Problem: for Sc2GeSe4 (single layer), which biaxial strain in its plane brings the mean nearest-neighbour distance to 2.633 Å within 0.001 Å? Each trial is a rev-vdW-DF2 calculation in VASP. Only the settings -1.5, -0.75, 0, +0.75 and +1.5 % can be used for runs.

A first run at +1.5 % yields 2.647 Å. So far the result is too high, and stretching a crystal usually moves its atoms apart. This points to +0.75 %, which gives 2.640 Å. A straight line through the last two runs reaches the target at about 0.00 %. The nearest available setting is 0 %, which gives 2.633 Å. This is within the tolerance, and the search stops here, after three runs.